A search of crystals that contain magnesium for a chosen effective electron mass

The aim is to identify, among 9 crystals that contain magnesium, a crystal with an effective electron mass of 0.327 mₑ within 0.020 mₑ, calculating the effective electron mass of one candidate after another with HSE06 in the unnamed plane-wave code. Earlier calculations give the minimum direct gap of each candidate, as listed in the table below.

| candidate | structure | minimum direct gap (eV) |
|---|---|---|
| MgSiAs2 | I-42d | 1.81 |
| MgCu2SiSe2S2 | Fmm2 | 2.40 |
| MgP2O6 | C2/m | 7.36 |
| MgHfF6 | R-3 | 9.71 |
| MgBi2O6 | C2/m | 1.58 |
| Ba4MgO5 | I4/m | 3.67 |
| MgSb2O6 | C2/m | 3.31 |
| MgAs2O6 | C2/m | 4.85 |
| MgHgS2 | P3m1 | 1.73 |

For crystals that contain magnesium, earlier calculations indicate that where the minimum direct gap is larger, the effective electron mass is mostly larger as well. This trend steers the search.

1. Starting with MgP2O6, the calculation gives 0.460 mₑ.
2. Since the result lies above the target, the next candidate should have a smaller minimum direct gap. The crystal MgAs2O6, with 4.85 eV, gives 0.437 mₑ.
3. That is too high, so a crystal with a smaller minimum direct gap is chosen next: MgSb2O6, whose minimum direct gap is 3.31 eV. It gives 0.325 mₑ.

With this the result falls inside the tolerance, which identifies the crystal that was looked for.